Tuning the band gap of GeSnTe2 (R-3m) by shear strain between [1-100] and [0001]

The question is which shear strain between [1-100] and [0001] gives GeSnTe2 (R-3m) a band gap of 0.561 eV, within 0.040 eV. It was answered by calculations with B3LYP in VASP. The geometries used here come from an earlier relaxation with PBEsol, not with the method that produced the tabulated values. Bear in mind that we can only look at 0, +2.25, +4.5 and +6.75 %, since those are the settings for which runs can be done here.

At 0 %, the starting point, the result is 0.808 eV.
The first run sat at one end of the available settings and its value came out too high. That leaves only the settings on one side, so the next run uses +2.25 %, which gives 0.714 eV.
A straight-line estimate through the last two runs lands at about +5.9 %. Since +6.75 % is the nearest available setting, that was run next, giving 0.000 eV.
Since the runs at +2.25 % and +6.75 % bracket the target, we tried +4.5 %, which lies between them, and obtained 0.542 eV.
That is close enough to the target of 0.561 eV, and the search ends.